### Finding the pressure that gives Sr2HfSnO6 (P4/mmm) a target density

Which pressure gives Sr2HfSnO6 (P4/mmm) a density of 7.28 g/cm³, within 0.03 g/cm³? We address this with PBE calculations in GPAW. Calculations are available only at 0, 4, 8 and 16 GPa.

The initial setting is 4 GPa. It yields 6.87 g/cm³. The result to date is too low. The next step follows from the fact that pressure raises the density. Setting 16 GPa gives 7.30 g/cm³. With this result inside the tolerance, the search stops. Interpolating the runs, we estimate that 15.44 GPa would give exactly 7.28 g/cm³.